The question is which pressure brings the mean nearest-neighbour distance of ZnS (zinc blende) to 2.306 Å, within 0.004 Å. Calculations with rSCAN in GPAW answer it. Runs are possible only at 0, 2.5, 5, 7.5 and 10 GPa.

The first run, at 0 GPa, gives 2.328 Å.
The value so far is too high. It is known that pressure usually brings the atoms closer together. This points to 5 GPa. The run there gave 2.286 Å.
Fitting a straight line to the last two points puts the target at about 2.6 GPa. The run at 2.5 GPa, the nearest option, gives 2.306 Å.
This meets the target of 2.306 Å within the tolerance. The search stops after three runs.

Run log, in order of execution:

| pressure (GPa) | mean nearest-neighbour distance (Å) |
|---|---|
| 0 | 2.328 |
| 5 | 2.286 |
| 2.5 | 2.306 |